Which of 13 crystals of space group Cmc2_1 has a band gap of 5.0 eV, within 0.2 eV? The band gap is calculated with PBEsol in Quantum ESPRESSO 7.5, one candidate at a time.

The mean nearest-neighbour distance of every candidate is known from previous calculations. Here they are.

| candidate | mean nearest-neighbour distance (Å) |
|---|---|
| BaSrHgP2 | 2.821 |
| BaSrZnP2 | 2.716 |
| Cs2Te3 | 3.220 |
| BaCa2As2 | 2.996 |
| Mg3Se2S | 2.489 |
| Ge3N2O3 | 1.867 |
| Zr3N2O3 | 2.071 |
| BaZnF4 | 2.109 |
| BaSrCdP2 | 2.818 |
| LiSi2N3 | 1.773 |
| Na6ZnSe2S2 | 2.625 |
| Zn3Se2S | 2.360 |
| Al2O3 | 1.732 |

The choice of candidates draws on a trend seen in crystals of space group Cmc2_1. There, a larger mean nearest-neighbour distance mostly goes with a smaller band gap.

First up is Mg3Se2S, with a result of 2.7 eV. This is below the target. A candidate with a smaller mean nearest-neighbour distance should help, and LiSi2N3 has one, at 1.773 Å. Its result is 5.0 eV. This crystal matches 5.0 eV closely enough. The search is over.